### Biaxial strain in the (001) plane required for a target minimum direct gap in GeSn3Se4 (Pm)

This entry documents a search for the biaxial strain in the (001) plane at which GeSn3Se4 (Pm) attains a minimum direct gap of 1.45 eV (tolerance 0.01 eV), using HSE06@PBE in GPAW. Structural relaxation was carried out separately, with r2SCAN+rVV10, before the properties were computed. The search is restricted to the computed settings, namely -1, -0.5, 0, +0.5 and +1 %.

At 0 %, the initial calculation yields 1.41 eV. Being too low, the result calls for a second run. With no direction known from one run, −0.5 % is chosen, giving 1.37 eV.

A straight line through the last two runs reaches the target at about +0.50 %. The nearest available setting is +0.5 %, which gives 1.43 eV. From the last two points, a linear estimate puts the target at roughly +0.83 %. The nearest setting is +1 %, where the result is 1.45 eV. With this result the target of 1.45 eV is met within the tolerance, and the search ends.